The aim is to find the thickness of a hydrogen-capped film with (110) faces at which the minimum direct gap of Si (diamond) reaches 0.77 eV, within 0.03 eV. This is determined by calculations with PBEsol in GPAW 26.7.0. The crystal structures were relaxed beforehand with PBE, a different method from the one used for these values. The admissible settings for a run are limited to 5.8, 9.7, 13.6 and 17.4 Å.

Starting at 13.6 Å, the calculation gives 0.82 eV. Since the value is too high and its dependence on the setting is not yet known, a further run is made at 17.4 Å. It gives 0.75 eV. This satisfies the tolerance. In total the search comprised two runs.